Search across crystals of space group Pmm2 that contain ruthenium for a given shear modulus

Target: a shear modulus of 118.42 GPa, within 4.00 GPa, among 11 crystals of space group Pmm2 that contain ruthenium. Candidates are calculated sequentially with MACE-MPA-0 in MACE. The formation energy of each candidate is known from earlier calculations and is listed below.

| candidate | formation energy (eV/atom) |
|---|---|
| Nb3Co3Ru5Mo | -0.066 |
| Co2PdRuSi8 | -0.374 |
| CuRu3 | 0.222 |
| CoNiRu | 0.114 |
| Nb2RuWC4 | 0.006 |
| NiCu2Ru | 0.163 |
| Ti2TaNbCu2Ru2 | -0.222 |
| NiRu3 | 0.091 |
| TaAlCo5Ru | -0.201 |
| Ru5Re3 | -0.040 |
| Co2NiRuSi8 | -0.421 |

The choice of candidate is guided by earlier results for crystals of space group Pmm2 that contain ruthenium: in these, the formation energy and shear modulus mostly rise together, so a higher formation energy points to a higher shear modulus. The first candidate is Co2PdRuSi8, with a calculated shear modulus of 22.20 GPa. Since the value is too low, NiRu3 is tried next because of its higher formation energy of 0.091 eV/atom. Its result is 145.56 GPa. A straight line through the last two results puts the target at a formation energy of about -0.011 eV/atom. Of the remaining candidates, Nb2RuWC4 comes closest (0.006 eV/atom), and it gives 115.22 GPa. This crystal meets the target of 118.42 GPa, which concludes the search after three runs.